**Search of crystals that contain nitrogen for a given median optical transition energy**

Target: median optical transition energy of 7.57 eV, tolerance 0.20 eV, among 12 crystals that contain nitrogen. Median optical transition energy is computed per candidate, using r2SCAN in VASP.

Earlier calculations supply band gap for all candidates, listed below.

| candidate | structure | band gap (eV) |
|---|---|---|
| CaMg2AsN | P4/mmm | 0.400 |
| Mg2PN3 | Cmc2_1 | 4.356 |
| SiC2N4 | Pn-3m | 4.810 |
| CdCN2 | R-3m | 2.764 |
| ScInC3N6 | Cm | 1.847 |
| ZnSiN2 | Pna2_1 | 3.900 |
| Si3Sn3N8 | Pm | 1.940 |
| Al2AsN | Cm | 1.946 |
| YScC3N6 | Cm | 2.368 |
| CuCNO | P6_3mc | 1.700 |
| AlGa4In3N8 | Pm | 1.146 |
| LuYN2 | P-3m1 | 0.403 |

Among crystals that contain nitrogen, earlier results link a larger band gap to a higher median optical transition energy in most cases. The search uses this to pick the next candidate.

Starting with ZnSiN2, the median optical transition energy comes out as 9.50 eV. Result too high. Next candidate YScC3N6, band gap 2.368 eV, smaller than before. Result 6.71 eV. From a linear estimate, the target lies at a band gap of about 2.840 eV. CdCN2 has 2.764 eV and yields 7.46 eV. This crystal meets the target within tolerance. The search stops here.